For SiO2 (P3_221), we search for the thickness of a film with (0001) faces that gives a band gap of 5.664 eV within 0.010 eV. The calculations use HSE06@PBE in GPAW. We use crystal structures that were relaxed beforehand with PBEsol. The available settings are 5.4, 7.3, 9.1 and 10.9 Å, and no others.

We start at 7.3 Å and obtain 5.526 eV.
This lies below the target, and a single run does not show which way to go, so we make a second run at 9.1 Å, which gives 5.626 eV.
Continuing in the same direction, we calculate at 10.9 Å and get 5.664 eV.
The value falls within the tolerance, and the search concludes here.